# Identifying a crystal of suitable density among crystals that contain selenium

The task is to identify which of 10 crystals that contain selenium reaches a density of 5.404 g/cm³ within 0.060 g/cm³. Calculations with PET-MAD-S 1.6+D3(BJ) in UPET 0.3.1 treat one candidate at a time.

The candidates and their known mean atomic mass are listed in the table below.

```
candidate,structure,mean atomic mass (u)
In4Te2SeS,P3m1,103.2
In8Se7S,P3m1,94.0
Zn2Cd3HgSe6,P3m1,95.2
Sb4Te3Se3,Pmn2_1,110.7
BaSr3H6Se12N2,P-6,57.6
Bi2Sb2Se3S3,Pm,99.5
Cd4Te3Se,P-43m,113.9
Bi2Sb4Te3Se6,C2/m,117.4
SiSe2,CdI2 type,62.0
Mo4Se5S3,Cm,72.9
```

Earlier results for crystals that contain selenium show that those with a higher mean atomic mass mostly have a higher density. This guides the choice of candidates. The search starts with BaSr3H6Se12N2, whose density comes out as 4.365 g/cm³. This result is too low, so the next candidate has a higher mean atomic mass: In8Se7S, with 94.0 u. It gives 5.401 g/cm³. With this result the search for a crystal matching 5.404 g/cm³ is complete.